This section searches for the pressure that brings the lattice parameter c of MoSi2 (I4/mmm) to 7.82 Å, to within 0.01 Å, using PBEsol calculations in Quantum ESPRESSO. Calculations can be run only at the settings 0, 4, 8 and 16 GPa, so the answer has to be taken from among these values.

Starting at 16 GPa, the calculation gives 7.68 Å.

It is known that pressure usually shortens the lattice parameters. As the value obtained so far is too low, the search moves to 8 GPa, and the result there is 7.74 Å.

The last two results, joined by a straight line, reach the target at about -2.7 GPa. A run at 0 GPa, the nearest setting, gives 7.82 Å.

The target, 7.82 Å, is reached within the tolerance, so the search ends.